Using BLYP in SIESTA, I searched for the biaxial strain in the (0001) plane at which Ca3LiMgB3N6 (R-3m) has a volume per atom of 13.345 Å³, to within 0.030 Å³. The available runs cover 0, +1.2, +2.4 and +3.6 % and nothing in between.

The run at 0 % comes out at 12.702 Å³.

At this point the value was too low, and it is known that stretching a crystal usually gives it more volume. Following that, I tried +2.4 %, which gave 13.128 Å³.

By a linear estimate from the last two runs, the target lies near +3.6 %. I run the closest available setting, +3.6 %, and get 13.354 Å³.

This result meets the target within the tolerance, and three runs were enough.